Choice of share of Th replaced by Y for a target volume per atom of ThN (rock salt)

Target: a volume per atom of 16.77 Å³ for ThN (rock salt), within 0.10 Å³. The share of Th replaced by Y is varied, and each run is calculated with PET-MAD-S 1.6 in UPET. Results can be obtained for 0, 25, 50, 75 and 100 %, but not for intermediate or other settings.

At 100 %, the first run yields 14.77 Å³.

With the value of the first run too low at the extreme setting, the search can proceed in one direction only. It continues with 50 %, giving 15.97 Å³.

A straight line through the last two runs reaches the target at about 17 %. The nearest available setting, 25 %, gives 16.42 Å³.

A straight line through the two latest results meets the target near 6 %, so 0 % is run next. It gives 16.83 Å³.

With 16.83 Å³ at 0 %, the search ends after four runs.